Picking out a crystal of wanted maximum zone-centre phonon frequency without LO shift from crystals of space group P3m1

Target: a maximum zone-centre phonon frequency without LO shift of 736.36 cm⁻¹, within 30.00 cm⁻¹, from a pool of 10 crystals of space group P3m1. Each run covers one candidate, using PBEsol in the unnamed plane-wave code.

From earlier calculations, the volume per atom of every candidate is already known:

\begin{tabular}{lr}
\hline
candidate & volume per atom (Å³) \\
\hline
Zn3TeS2 & 21.965 \\
ZnCdTe2 & 30.981 \\
Al3GaIn2As6 & 24.505 \\
TiWN & 11.920 \\
Cu3AgPt2 & 13.606 \\
Zn5CdSe2S4 & 21.096 \\
Si5GeC4 & 12.325 \\
AlB2AsP2 & 14.498 \\
In3BN4 & 13.134 \\
RuW3N4 & 11.404 \\
\hline
\end{tabular}

The choice is guided by earlier results for crystals of space group P3m1: where the volume per atom is larger, the maximum zone-centre phonon frequency without LO shift is mostly lower.

For Al3GaIn2As6, the first candidate, the result is 367.40 cm⁻¹. Below target, so we choose a smaller volume per atom. AlB2AsP2 (14.498 Å³) gives 720.97 cm⁻¹. AlB2AsP2 meets the target with 720.97 cm⁻¹, after two runs.